Finding the pressure that gives Pt3Te2Se4 (C2/m) the wanted density

Calculations with GPAW at the PBE level are employed to determine the pressure at which the density of Pt3Te2Se4 (C2/m) equals 9.1 g/cm³ within 0.1 g/cm³. Only the settings 0, 0.5, 1 and 1.5 GPa are accessible to the calculations, which restricts the comparison to these points.

Starting at 0.5 GPa, one obtains 9.3 g/cm³.

The result so far was too high, and since pressure raises the density, the next run used 0 GPa, which gave 9.1 g/cm³. This value is within the tolerance of the target, so no further runs were needed, and the search was complete after two runs.